### Which of the crystals of space group I-4m2 has the heat capacity at 300 K we are after?

Out of 11 crystals of space group I-4m2, which one comes to a heat capacity at 300 K of 23.78 J/(K·mol of atoms), within 0.09 J/(K·mol of atoms)? We check the candidates one after another with PBEsol in VASP 6.6.1.

To guide the search, the mean atomic mass of each candidate is listed below:

\begin{tabular}{lr}
\hline
candidate & mean atomic mass (u) \\
\hline
AlIn4As5 & 86 \\
Ga3SbP2 & 65 \\
HfNiRuSi2 & 79 \\
MgZn2Se2S & 58 \\
In3As2P & 88 \\
CdHg2Te3 & 149 \\
Ga3As2N & 62 \\
ZnCd2Te2S & 96 \\
AlIn4P5 & 64 \\
ZnHg2Te3 & 142 \\
ZrHfSi2O8 & 38 \\
\hline
\end{tabular}

For crystals of space group I-4m2, earlier results show that mean atomic mass and heat capacity at 300 K tend to rise together: a higher mean atomic mass mostly means a higher heat capacity at 300 K. We use this to pick the next candidate.

We start with ZnHg2Te3, which comes out at 24.48 J/(K·mol of atoms). The result is above the target, so we turn to a crystal with a lower mean atomic mass, namely ZnCd2Te2S (96 u), which gives 23.99 J/(K·mol of atoms). Drawing a straight line through the last two points suggests a mean atomic mass of roughly 76 u. The nearest remaining candidate is HfNiRuSi2 (79 u), which gives 22.26 J/(K·mol of atoms). A linear estimate from the last two results points to a mean atomic mass near 94 u. Of those still untested, In3As2P is closest at 88 u, and it comes out at 23.49 J/(K·mol of atoms). After four runs, the search comes up empty. Going by the results so far and the rule that guided the search, the crystal we want should have a mean atomic mass between 88 u and 96 u, yet none of the remaining candidates falls in that window. The closest result was that of ZnCd2Te2S, at 23.99 J/(K·mol of atoms).